Biaxial strain in the (0001) plane as a control on the in-plane stress of Si7SnC8 (P3m1)

Calculations with GFN1-xTB in tblite serve to locate the biaxial strain in the (0001) plane at which Si7SnC8 (P3m1) reaches an in-plane stress of 7.95 GPa, within 0.80 GPa. Runs are possible at -1.6, -0.8, +0.8 and +1.6 % only, so the answer has to be one of these settings.

Starting at -1.6 %, the calculation gives -8.35 GPa. The value so far is too low. Since more stretching needs more tensile stress, the next setting is -0.8 %, which gives -4.06 GPa. Linear estimation from the last two runs gives about +1.44 %. At +1.6 %, the closest setting available, the result is 7.43 GPa. Here the target of 7.95 GPa is met within the tolerance, after three runs in total.